Which pressure gives MgNi3C (Pm-3m) a density of 6.877 g/cm³, allowing 0.020 g/cm³? The answer comes from calculations with r2SCAN, run in VASP. Runs can only be done at 0, 3, 6, 9 and 12 GPa. Nothing in between is available.

A first run at 9 GPa gives a value of 6.795 g/cm³. So far the result is too low. It is known that pressure raises the density. This points to 12 GPa as the next setting, and it gives 6.882 g/cm³. This lies within the tolerance, and the search ends. Between the runs, interpolation gives about 11.83 GPa as the point of exactly 6.877 g/cm³.